To find the share of Se replaced by Te at which the distance to the site's neighbours of Bi2SeO2 (I4/mmm) comes to 3.5232 Å within 0.0020 Å, we ran HISS+SOC calculations in the unnamed code. Calculations could be set up at 0, 7.69, 12.5 and 20 % and at no other settings.

We started at 12.5 %, which gave 3.5593 Å. The value was above the target. Since the direction was not yet known, we tried 20 % next and got 3.5694 Å. Wrong direction. We switched to the other side with a run at 7.69 %, which gave 3.5568 Å. Still short of the target, though moving the right way. We went on to 0 %, which gave 3.5220 Å. This was close enough to 3.5232 Å, which ended the search after four runs.